**Search over share of Sb replaced by As for a set mean nearest-neighbour distance of GaIn5Sb5P (Cm)**

Target: a mean nearest-neighbour distance of 2.624 Å for GaIn5Sb5P (Cm), within 0.006 Å. To get there, the share of Sb replaced by As is changed and each run is calculated in VASP with PBE. We can set up runs at 0, 20, 60, 80 and 100 % and at no other setting.

First run at 20 %: 2.688 Å. Too high so far, and one run does not show which way to go. A second run at 80 % gives 2.612 Å. The runs at 20 % and 80 % bracket the target. A run at 60 % in between gives 2.627 Å. This meets the target of 2.624 Å. Search ends. By interpolation, the 2.624 Å mark falls near 64.0 %.